Reaching a target volume per atom in CoMo2 (fluorite) by varying the pressure

At which pressure does the volume per atom of CoMo2 (fluorite) come to 15.32 Å³, within 0.02 Å³? This is determined here by calculations with SevenNet-0, carried out in SevenNet 0.13.0. Only the settings 0, 1.5, 3, 4.5 and 6 GPa were available for the runs.

At 3 GPa, the first calculation gives a value of 15.43 Å³.

At this point the result is too high. It is known that pressure lowers the volume per atom. This points the search toward 4.5 GPa, where the value is 15.31 Å³.

This is within the tolerance of the target, so the search ends here.